Picking a crystal by longitudinal speed of sound among crystals that contain niobium

I wanted one of 12 crystals that contain niobium with a longitudinal speed of sound of 4.97 km/s, within 0.08 km/s. The candidates were calculated one by one with SevenNet-0 in SevenNet. For each candidate, the mean atomic mass is already available:

<table>
<tr><th>candidate</th><th>structure</th><th>mean atomic mass (u)</th></tr>
<tr><td>HfNbMoC</td><td>P-6m2</td><td>94.84</td></tr>
<tr><td>Nb2Fe3Mo</td><td>R-3m</td><td>74.88</td></tr>
<tr><td>NbCo2Ru</td><td>P4/mmm</td><td>77.96</td></tr>
<tr><td>ZrNbO4</td><td>Pmmm</td><td>41.35</td></tr>
<tr><td>Nb4Co7Ge6</td><td>Im-3m</td><td>71.76</td></tr>
<tr><td>HfTi2Nb2N5</td><td>R3m</td><td>53.01</td></tr>
<tr><td>Nb2IrRuO8</td><td>Cmmm</td><td>50.59</td></tr>
<tr><td>Zr2Hf2NbN5</td><td>R3m</td><td>70.24</td></tr>
<tr><td>Ba2NbFeO6</td><td>Amm2</td><td>51.94</td></tr>
<tr><td>BaSr2Nb3O9</td><td>P4/mmm</td><td>49.02</td></tr>
<tr><td>Ta3NbCr2C6</td><td>P3</td><td>67.65</td></tr>
<tr><td>TaNbCo4</td><td>Pmma</td><td>84.93</td></tr>
</table>

The earlier results for crystals that contain niobium point to a trend: a higher mean atomic mass mostly goes along with a lower longitudinal speed of sound. That's what guides the choice here. I started with BaSr2Nb3O9, which gives 6.70 km/s. Since the result is above the target, I picked a crystal with a higher mean atomic mass, TaNbCo4 with 84.93 u, and got 5.02 km/s. This one meets the target of 4.97 km/s, so the search ends here after two runs.